Search over share of W replaced by Nb for a target lattice parameter a in WMo (CsCl type)

This search looks for the share of W replaced by Nb at which WMo (CsCl type) has a lattice parameter a of 3.1719 Å, within 0.0004 Å. Each run uses PET-MAD-S 1.6 in UPET. Runs are available only at 0, 6.25, 12.5 and 25 %.

The first setting is 0 %. It gives 3.1686 Å. The starting setting was the most extreme one available. Its value fell short of the target. Settings on the far side do not exist, so the search moved the other way. With 12.5 %, the value is 3.1729 Å. The results at 0 % and 12.5 % bracket the target. So 6.25 %, which lies between them, is next. It gives 3.1708 Å. The result for 6.25 % lies on one side of 3.1719 Å, and the result for 12.5 % lies on the other. No setting lies between 6.25 % and 12.5 %. Neither result is close enough. The nearer result belongs to 12.5 % and is 3.1729 Å. A linear estimate for the target setting is about 9.5 %.